## Which share of Se replaced by S gives Ga2Se5 (C2/m) the wanted mean nearest-neighbour distance

The task is to find the share of Se replaced by S that gives Ga2Se5 (C2/m) a mean nearest-neighbour distance of 2.29 Å within 0.01 Å. Each run is a MACE-MPA-0+D3(BJ) calculation in MACE 0.3.16. We can run the calculations at 0, 40, 60, 80 and 100 % and at no other setting.

At 100 %, the first calculation gives 2.27 Å. The first result, taken at the outermost setting, was under the target. The search can only move one way from there, so 80 % followed, giving 2.29 Å. That is within the tolerance, so the search stops here.